Our question: which of 15 crystals that contain cobalt has a density of 5.47 g/cm³, within 0.30 g/cm³? We calculate the density for one candidate at a time, with MACE-MPA-0 in MACE.

To guide the choice, we use the mean atomic mass. It is known for all candidates, as listed below.

```
candidate           mean atomic mass (u)
VCoNi3Pd3 (P-4m2)                     76
Al5CoNi (Cm)                          36
MnFe2Co (P-6m2)                       56
Co5Cu (Cm)                            60
FeCoIr6 (P4/mmm)                     159
Mn2FeCo (F-43m)                       56
Al2CoCu (R3m)                         44
Co3Pt (Cu3Au type)                    93
CoRu (P-3m1)                          80
Co2PtRu2Si10 (R3m)                    53
GdCo2SiGe (I4mm)                      75
V3Co2NiSi3 (P3m1)                     46
Co3BiO8 (R-3m)                        43
Co3MoSi3Ge (R3)                       54
CoCu6Pt (P-6m2)                       79
```

In earlier results for crystals that contain cobalt, mean atomic mass and density mostly rise together. So we pick candidates by their mean atomic mass.

1. We start with CoRu. The result is 10.53 g/cm³.
2. Since the value exceeds the target, the next candidate should have a lower mean atomic mass. This is Al5CoNi, at 36 u, which yields 4.33 g/cm³.
3. A linear estimate gives a mean atomic mass of about 44 u. We choose Al2CoCu, whose mean atomic mass of 44 u is the closest remaining. The calculation gives 5.50 g/cm³.

So this is the crystal that matches the target of 5.47 g/cm³. The search ends.